The question here is which biaxial strain in the (001) plane brings the maximum atomic spin moment of Ba2TaRuO6 (P4/mmm) to 0.911 μB, within 0.010 μB. We answer it with PBEsol calculations in VASP 6.6.1. The possible settings are 0, +1.2, +2.4 and +3.6 %. Runs at other values are not an option.

The first run, at 0 %, gives 0.712 μB. The opening run sat at one end of the range of settings, and its value was too low. With only one direction left to explore, we move to +2.4 %, which produces 0.876 μB. This is closer, but not there yet. The next run goes further, to +3.6 %, and gives 0.912 μB. At +3.6 % the value is 0.912 μB, close enough to 0.911 μB. The search took three runs. Between the runs, an interpolation puts the exact value of 0.911 μB at about +3.57 %.